Screening indium vacancies by defect formation energy

The goal here is to find, among 13 indium vacancies, one with a defect formation energy of 1.5 eV, within 0.1 eV. Candidates were calculated one after another with MACE-MPA-0+D3(BJ) in MACE.

Previous calculations already provide the maximum shift of a host atom for all candidates. They are collected in the table.

| candidate | crystal structure | defect | max. shift of a host atom (Å) |
|---|---|---|---|
| ScAl2In3N6 | P3m1 | In vacancy (site 3 of 3), cell of 35 atoms | 0.15 |
| Ga3InSe2S2 | P3m1 | In vacancy, cell of 31 atoms | 1.60 |
| Al2GaInP4 | P-42m | In vacancy, cell of 31 atoms | 0.26 |
| In6SbAsP4 | C222 | In vacancy (next to 4 P), cell of 23 atoms | 0.26 |
| In3AsP2 | P3m1 | In vacancy (next to 3 As and 1 P), cell of 23 atoms | 0.39 |
| Zn2In2S5 | – | In vacancy (4-fold site), sheet, cell of 35 atoms | 0.49 |
| GaInCu2O4 | P-3m1 | In vacancy, cell of 31 atoms | 0.09 |
| In5SbP4 | I-4 | In vacancy (next to 4 P), cell of 29 atoms | 0.25 |
| Mg3In2SiO8 | Cm | In vacancy (site 1 of 2), cell of 27 atoms | 0.46 |
| AlGaIn6N8 | P3m1 | In vacancy (site 2 of 2), cell of 31 atoms | 0.16 |
| InN | wurtzite | In vacancy, cell of 35 atoms | 0.14 |
| InS | P-6m2 | In vacancy (site 1 of 2), cell of 31 atoms | 1.51 |
| GaIn3P4 | Cm | In vacancy (site 2 of 3), cell of 31 atoms | 0.33 |

The choice is guided by earlier results for indium vacancies. In these, crystals with a larger maximum shift of a host atom mostly have a lower defect formation energy.

1. A first calculation for the In vacancy in InN yields a defect formation energy of 4.8 eV.
2. That is too high, so a crystal with a larger maximum shift of a host atom comes next: the In vacancy in Zn2In2S5, with a maximum shift of a host atom of 0.49 Å. It gives 1.5 eV.

The In vacancy in Zn2In2S5 meets the target with 1.5 eV, after two runs.